Setting biaxial strain in the (001) plane for a target maximum atomic spin moment in MnRu2Si (Heusler)

The question is at which biaxial strain in the (001) plane the maximum atomic spin moment of MnRu2Si (Heusler) reaches 3.123 μB, within 0.005 μB. Calculations with PBE in CP2K answer it. The structures used here come from an earlier relaxation with PBEsol. Only the settings -1.5, 0, +1.5 and +3 % are available for runs.

Run one is at 0 %. It gives 3.093 μB.

The value is too low. One run gives no direction. The second run, at +1.5 %, yields 3.124 μB.

The tolerance is met. The search is complete after two runs.

Interpolating between the runs gives about +1.45 % for exactly 3.123 μB.